**Finding a crystal with a chosen effective electron mass among crystals that contain chlorine**

Out of 11 crystals that contain chlorine, we look for one with an effective electron mass of 0.094 mₑ, within 0.020 mₑ, and compute the effective electron mass one candidate at a time with PBE in VASP.

From earlier calculations we already have the band gap of each candidate, and we put them in a table.

```json
[
  {"candidate": "Tl3BrCl2", "structure": "P-6m2", "band gap (eV)": 2.209},
  {"candidate": "Cu2BrCl", "structure": "P3m1", "band gap (eV)": 0.451},
  {"candidate": "CsTlPtBr3Cl3", "structure": "R3m", "band gap (eV)": 1.604},
  {"candidate": "Li2SbH2Cl", "structure": "Pm", "band gap (eV)": 0.395},
  {"candidate": "CsSnI2Cl", "structure": "P4/mmm", "band gap (eV)": 0.495},
  {"candidate": "Rb2ClF", "structure": "Pma2", "band gap (eV)": 4.695},
  {"candidate": "K2CuBr2Cl", "structure": "P3m1", "band gap (eV)": 1.303},
  {"candidate": "CsLiBrCl", "structure": "P4/nmm", "band gap (eV)": 4.123},
  {"candidate": "Cs2Ba2Br3Cl3", "structure": "P-4m2", "band gap (eV)": 4.104},
  {"candidate": "Na3LiBr2Cl2", "structure": "Cmm2", "band gap (eV)": 4.269},
  {"candidate": "In4Tl4I3Br4Cl", "structure": "I4mm", "band gap (eV)": 1.578}
]
```

Here the band gap helps us. For crystals that contain chlorine, earlier results show that a larger band gap mostly means a larger effective electron mass, so we pick candidates accordingly. The first candidate is K2CuBr2Cl, which gives 0.375 mₑ. That lands too high. We choose Li2SbH2Cl, which has a smaller band gap of 0.395 eV, and get 0.088 mₑ. This crystal fits 0.094 mₑ, and the search ends here after two runs.